The search covers 12 crystals of space group Pm-3n, looking for a mean nearest-neighbour distance of 2.7184 Å within 0.0100 Å. I calculated the mean nearest-neighbour distance for one candidate at a time, with SCAN in VASP. For each candidate, the mean atomic mass is already known, as listed below.

| candidate | mean atomic mass (u) |
|---|---|
| Mo3Ge | 90.12 |
| Ti3Au | 85.14 |
| Zr3Hg | 118.57 |
| Nb3Al | 76.43 |
| GaMo3 | 89.39 |
| Nb3Ir | 117.73 |
| Ta3Sb | 166.15 |
| Cr3Si | 46.02 |
| Mo3Si | 78.98 |
| Ta3Au | 184.95 |
| Zr3Au | 117.66 |
| Nb3Ga | 87.11 |

Among crystals of space group Pm-3n, a higher mean atomic mass has mostly gone with a larger mean nearest-neighbour distance in earlier results. I used that to guide the choice.

I started with Mo3Ge, which gives 2.5352 Å. Too low, so the next choice is a crystal whose mean atomic mass is higher. That is Zr3Hg, at 118.57 u, and it comes out at 2.8601 Å. The last two results, joined by a straight line, reach the target at a mean atomic mass near 106.16 u. Zr3Au is the nearest remaining candidate, at 117.66 u, and comes out at 2.8202 Å. So the search ends here with no hit. It is worth seeing how that conclusion is reached. The results and the guiding rule together say the wanted crystal should have a mean atomic mass between 90.12 u and 117.66 u, and when I checked the candidates we had not run yet, none of them fell between those values. The closest result was Zr3Au's, at 2.8202 Å.